# Selecting from films with (010) faces by electron affinity

Using LDA in CP2K 2026.2, we calculate the electron affinity of 12 films with (010) faces one at a time until one reaches 3.353 eV, within 0.070 eV. Before these calculations, the structures were relaxed with PBEsol, which is not the method used for the values themselves.

From earlier calculations, the band gap of each candidate is already known, and the values are listed below.

```
candidate           crystal structure             film  band gap (eV)
Pb5Te2Se2S(010)                   R3m            8.8 Å          0.931
Ga2In2BiP3(010)                    Cm            8.2 Å          0.940
AlBN2(010)                     Pmc2_1           15.0 Å          2.071
GaInN2(010)                        Cm            5.0 Å          0.593
V2O5(010)                        Pmmn           17.3 Å          0.862
GeSe2(010)                       Fdd2           21.6 Å          1.302
Si4GeSn(010)                     Imm2  8.0 Å, H-capped          0.901
AlIn2Sb2P(010)                     Cm            6.6 Å          0.290
CsInTe3(010)                   P2_1/c           13.3 Å          1.078
B2AsN(010)                       C2/m            6.6 Å          0.360
La2ScInO6(010)                 P2_1/c           11.3 Å          2.669
Al2GaIn3As3P3(010)                 Cm            6.1 Å          0.443
```

Since earlier results for films with (010) faces show that a larger band gap mostly comes with a smaller electron affinity, we choose the next candidate with this in mind.

We start with AlIn2Sb2P(010) and obtain an electron affinity of 4.858 eV.

Since the result is above the target, we turn to a crystal with a larger band gap, namely GeSe2(010) (1.302 eV). It gives 4.518 eV.

The result is too high, so we pick AlBN2(010), which has a larger band gap of 2.071 eV. Its calculation gives 3.372 eV.

The search is thus finished after three runs, since this crystal is the one we set out to find.